To find the pressure giving ZnCu (CsCl type) a product of resistivity and mean free path of 6.87 ×10⁻¹⁶ Ω m² (tolerance 0.01 ×10⁻¹⁶ Ω m²), a series of PBEsol calculations was carried out in GPAW. Calculations are available only at 0, 4, 8 and 12 GPa.

At 0 GPa, the first calculation gives 7.05 ×10⁻¹⁶ Ω m².

A value above the target from the first run, taken at an end of the range, leaves only one direction open. Next in that direction is 4 GPa, with a result of 6.95 ×10⁻¹⁶ Ω m².

The last two runs, joined by a straight line, reach the target at approximately 7.2 GPa. The next run is therefore at 8 GPa, which gives 6.87 ×10⁻¹⁶ Ω m².

As this is within the tolerance around the target, the search ends.